Screening films with (001) faces for a wanted value of the electron affinity

This experiment searches 12 films with (001) faces for an electron affinity of 2.175 eV, allowing 0.200 eV either way. Each candidate is calculated separately with PBEsol, using GPAW 26.7.0.

The band gap of each candidate is known from earlier calculations and is listed in the table below.

\begin{tabular}{lrrr}
\hline
candidate & crystal structure & film & band gap (eV) \\
\hline
Sb2O3(001) & Pccn & 10.8 Å & 1.892 \\
C(001) & Ia-3 & 4.5 Å, H-capped & 2.789 \\
Al2SiO5(001) & Cmcm & 9.1 Å & 5.071 \\
RbHfAgTe3(001) & P2\_1/m & 10.0 Å & 0.747 \\
Mg2ZnCdO4(001) & – & 12 Å, Cd at the surface & 0.507 \\
Y2HfO5(001) & Cmcm & 5.4 Å & 2.606 \\
MgSiO3(001) & C2/c & 9.8 Å & 3.077 \\
SnO2(001) & P4\_2/mnm & 6.4 Å & 0.894 \\
ZrHfO4(001) & P2\_1/c & 5.4 Å & 3.569 \\
ZrTiO4(001) & I4\_1/a & 5.2 Å & 3.233 \\
SnSO(001) & P2\_13 & 5.7 Å & 0.540 \\
KF(001) & rock salt & 16.0 Å & 5.365 \\
\hline
\end{tabular}

Among films with (001) faces, a larger band gap has mostly gone together with a smaller electron affinity in earlier results. The search uses this as a guide. Candidate 1 is Mg2ZnCdO4(001), giving 4.033 eV. Since the value is too high, the next crystal should have a larger band gap. The choice is C(001), at 2.789 eV, and it yields 1.114 eV. A linear estimate from the last two results places the target near a band gap of 1.960 eV. The closest remaining candidate is Sb2O3(001), with 1.892 eV, which yields 3.492 eV. From the last two points, a straight line suggests a band gap of about 2.389 eV. Among those left, Y2HfO5(001) is closest at 2.606 eV. Its result is 1.446 eV. The search is concluded at this step. Given the rule that guided it and the values obtained, the band gap sought lies between 1.892 eV and 2.606 eV. Among the candidates that have not been tried, there is none in this range. For comparison, the closest result was that of Y2HfO5(001), at 1.446 eV, after four runs in total.